Which of 13 crystals that contain tantalum has a Debye temperature of 197 K, within 20 K? I calculated the Debye temperature with PET-OMat-S in UPET 0.3.1, one candidate at a time. The mean atomic mass of each candidate is already known and is listed below.

```
candidate            mean atomic mass (u)
TaCoCu (Imma)                      101.14
Ta2Co3Ru3 (Pmmm)                   105.24
TaNbN2 (C2)                         75.47
TaNb3P4 (Pmm2)                      72.95
TaNbCo12Mo2 (P-6m2)                 73.31
TiTa2Mo3 (P4/mmm)                  116.27
Ta2Nb3CN4 (Amm2)                    70.87
TaCd3 (Cu3Au type)                 129.55
ZrTa4C5 (C2/m)                      87.51
TaVRh2 (P4/mmm)                    109.43
TaW2Mo (C2/m)                      161.15
TaWSi2C4 (P3m1)                     58.63
TaVIr2 (P4/mmm)                    154.08
```

For crystals that contain tantalum, earlier results indicate that a higher mean atomic mass mostly goes with a smaller value of Debye temperature, and I chose the candidates with this in mind.

A first run for TaWSi2C4 gives 464 K.

Too high, so I looked for a higher mean atomic mass and took TiTa2Mo3 (116.27 u). The result is 210 K.

This crystal is the one I was looking for.